Matching a target band gap within crystals of space group I-42d

We search 11 crystals of space group I-42d for one with a band gap of 2.5 eV, within 0.1 eV, and calculate the band gap with r2SCAN in the unnamed plane-wave code for one candidate at a time.

The candidates and their volumes per atom, known from earlier calculations, appear in the table.

| candidate | volume per atom (Å³) |
|---|---|
| CdGeAs2 | 25.30 |
| B2AsN | 9.34 |
| ZnSnP2 | 22.60 |
| Ga2PN | 15.28 |
| CO2 | 7.56 |
| ZnGaAs2 | 22.45 |
| PbO2 | 21.19 |
| ZnGeP2 | 19.89 |
| ZnSiP2 | 18.91 |
| SnO2 | 22.36 |
| GeSe2 | 28.11 |

For crystals of space group I-42d, earlier results show that the band gap mostly falls as the volume per atom rises, with a larger volume per atom giving a smaller band gap. This steers the search. The first candidate is ZnGeP2, and its band gap comes out at 1.5 eV. To bring the value up, we take ZnSiP2, a crystal with a smaller volume per atom of 18.91 Å³. The result is 1.6 eV. We are below the target and move to a smaller volume per atom: Ga2PN, at 15.28 Å³, yields 1.8 eV. The result is too low, so we move to a crystal with a smaller volume per atom: B2AsN, with 9.34 Å³. It gives 2.4 eV. With this result the crystal matches 2.5 eV, and the search stops after four runs.